## Finding the pressure at which Ba2Au3Sb3O8 (R32) reaches a target lattice parameter c

Goal: find the pressure that gives Ba2Au3Sb3O8 (R32) a lattice parameter c of 11.15 Å, to within 0.01 Å. Method: MACE-MPA-0 in MACE 0.3.16. The setting is limited to a fixed set. It can take 0, 2.5, 5 and 7.5 GPa, and nothing in between.

At 0 GPa, the first run gives 11.27 Å. The current result is too high. We know that pressure usually shortens the lattice parameters. So we move to 2.5 GPa. The result there is 11.15 Å. The tolerance is met, and no further run is needed.